Calculations with PBEsol in the unnamed plane-wave code are used to find at which share of Ti replaced by Ga the lattice parameter b of TiO2 (Pbcn) equals 5.5490 Å, within 0.0030 Å. Calculations are available only at 0, 6.25, 12.5 and 25 %.

The calculation at 12.5 %, the first in the series, gives 5.5028 Å. Too low so far. A second run at 25 % is needed to see which way to go, and it gives 5.5493 Å. The result is within the tolerance, and with that the search is complete after two runs.